Which pressure gives La2ScInO6 (P2_1/c) a volume per atom of 12.85 Å³, to within 0.03 Å³? Calculations with PBEsol in the unnamed code are used to find out. Consider only 0, 3, 6 and 9 GPa, since runs at any other setting are not possible here.

The run at 0 GPa returns 13.50 Å³. The current result is too high. It is known that pressure lowers the volume per atom. The search therefore moves to 3 GPa, which gives 13.26 Å³. A linear estimate based on the last two runs gives about 8.1 GPa. At 9 GPa, the nearest available setting, the result is 12.83 Å³. Since this agrees with the target 12.85 Å³ within the tolerance, the search stops here.